For Mg2AlCuSe4 (I-42m), the maximum zone-centre phonon frequency without LO shift is to be brought to 347.24 cm⁻¹, within 0.80 cm⁻¹, by choice of biaxial strain in the (100) plane. Each run is a calculation with PET-OMAD-S in UPET. The set of settings for which results can be obtained is limited to -3, -1.5, 0, +1.5 and +3 %.

A first calculation at +3 % returns 337.01 cm⁻¹.

The first run, made at the end of the available range, gave too low a value. This leaves the settings on one side only. Of these, 0 % is next, and it yields 340.53 cm⁻¹.

The value moved toward the target but did not reach it. Going further, to -1.5 %, gives 346.79 cm⁻¹.

The tolerance is met, so no further run is needed.